**A search by formation energy among crystals that contain aluminium**

We search 11 crystals that contain aluminium for a formation energy of -0.26 eV/atom, within 0.03 eV/atom. The calculations use PBE in VASP 6.6.1. One candidate is done at a time.

We start from known values. Earlier calculations give the following mean nearest-neighbour distance for the candidates:

| candidate | structure | mean nearest-neighbour distance (Å) |
|---|---|---|
| Y2AlBN4 | Pmm2 | 1.8477 |
| MgAlCuAs2 | Pmmm | 2.5759 |
| Al3Ni | R-3m | 2.5538 |
| Al2In3Sb5 | Imm2 | 2.7514 |
| Al2S3 | R-3c | 2.3912 |
| ScAlInN3 | C2/c | 2.1481 |
| Al6NiCu | P-6m2 | 2.4891 |
| Al5GaAs5P | P3m1 | 2.6277 |
| AlInB4Sb6 | Cm | 2.3783 |
| AlGa3Sb3P | P3m1 | 2.5749 |
| NbAlW3N5 | P3m1 | 2.1700 |

The choice rests on earlier results for crystals that contain aluminium. In these, the mean nearest-neighbour distance and the formation energy mostly rise together. First candidate: Al5GaAs5P, giving -0.21 eV/atom. The last result is too high. So a crystal with a smaller mean nearest-neighbour distance is next: MgAlCuAs2, with 2.5759 Å. It gives 0.01 eV/atom. The result for MgAlCuAs2 moved away from the target. This goes against the rule of thumb. So the mean nearest-neighbour distance is not all that counts. The search goes on. Since the result is too high, the next candidate has a smaller mean nearest-neighbour distance. This is Al2S3, with 2.3912 Å. Its result: -1.02 eV/atom. Linear estimate from the last two results: a mean nearest-neighbour distance of about 2.5275 Å. The nearest remaining candidate is Al3Ni (2.5538 Å). Result: -0.24 eV/atom. That is close enough to -0.26 eV/atom. This crystal is the answer.